Finding the pressure that gives ScAlGa2N4 (P3m1) the wanted lattice parameter a

The question here is what pressure brings the lattice parameter a of ScAlGa2N4 (P3m1) to 3.204 Å, to within 0.008 Å. Calculations with PBE in VASP answer it. The runs are limited to the following settings: 0, 4, 8 and 16 GPa.

The first calculation, at 0 GPa, gives 3.266 Å.

Pressure usually shortens the lattice parameters. Given that the value is too high, 8 GPa is the sensible next setting, and it gives 3.218 Å.

The last step went the right way but not far enough, so next is 16 GPa, further on. It gives 3.179 Å.

No setting hits the target. 8 GPa and 16 GPa are neighbours and their results bracket 3.204 Å, yet both fall outside the tolerance. Best of the two is 8 GPa at 3.218 Å. Interpolating linearly, the target would be reached near 10.9 GPa.